This section seeks the biaxial strain in the (100) plane for which NiPdSiGe (Pmn2_1) attains an in-plane stress of -0.54 GPa, allowing a deviation of 0.09 GPa. The in-plane stress is calculated with PBE using VASP 6.6.1. Runs were possible at -1, -0.5, +0.5 and +1 % only, and the discussion below is confined to these settings.

At -1 %, the initial calculation yields a value of -0.86 GPa.
At -0.5 %, the calculation gives -0.51 GPa. This setting was selected because the preceding value was too low and because more stretching needs more tensile stress.
This is sufficiently close to the target value of -0.54 GPa, and the search ends here.
Interpolation between the calculated points indicates that exactly -0.54 GPa would correspond to a setting of about -0.543 %.